Our target is a density of 7.714 g/cm³ for TaSi2Ge2C (P3m1), within 0.030 g/cm³, and the setting to vary is the pressure. Each run is a SevenNet-0 calculation in SevenNet. The calculations can only be run at a fixed set of settings, however: 0, 3, 6 and 12 GPa.

We begin at 0 GPa, which yields 7.027 g/cm³. So far the value is too low. Since pressure raises the density, the next setting to try is 3 GPa, which gives 7.224 g/cm³. If the last two results are joined by a straight line, the target lies at about 10.5 GPa. The nearest setting available, 12 GPa, gives 7.697 g/cm³. The result is within the tolerance, so the search finishes after three runs.